## Protocol: selecting one of the crystals of space group R32 by its formation energy

Using SevenNet 0.13.0 with SevenNet-0, I determine which of 9 crystals of space group R32 has a formation energy of -3.14 eV/atom, to within 0.05 eV/atom, by calculating one candidate after another. The table below lists the volume per atom of each candidate, taken from earlier calculations.

| candidate | volume per atom (Å³) |
|---|---|
| ScAl3O6 | 9.55 |
| SrHfAl2O6 | 10.42 |
| CeSc2PbO6 | 13.53 |
| RbZn2BBr2O3 | 24.62 |
| LaYAl2O6 | 10.80 |
| CeAl2PbO6 | 11.07 |
| SrZrAl2O6 | 10.50 |
| Ti3Nb3Bi2 | 19.13 |
| SrTiAl2O6 | 10.39 |

In earlier results for crystals of space group R32, the ones with a larger volume per atom have mostly shown a higher formation energy. This guides which candidate I try next. For the first candidate, CeAl2PbO6, the result is -2.67 eV/atom. With the result above the target, I go to a smaller volume per atom and calculate ScAl3O6 (9.55 Å³). It gives -3.11 eV/atom. This crystal is the one I was looking for, so the search ends here.